## Which biaxial strain in the (001) plane gives Sr2TiRuO6 (P4/mmm) the wanted mean nearest-neighbour distance

For Sr2TiRuO6 (P4/mmm), the biaxial strain in the (001) plane giving a mean nearest-neighbour distance of 2.1314 Å within 0.0008 Å is sought by calculation (PET-OMat-S, UPET). Available settings for the runs: 0, +0.8, +1.6 and +2.4 %. No other values can be run.

The first calculation, at 0 %, yields 2.1254 Å. So far the value is too low. The next run uses +1.6 %, chosen because stretching a crystal usually moves its atoms apart. It gives 2.1368 Å.

The last two runs, joined by a straight line, put the target near +0.84 %. At +0.8 %, the nearest setting, the result is 2.1313 Å. That meets the target 2.1314 Å within tolerance. Search stopped after three runs.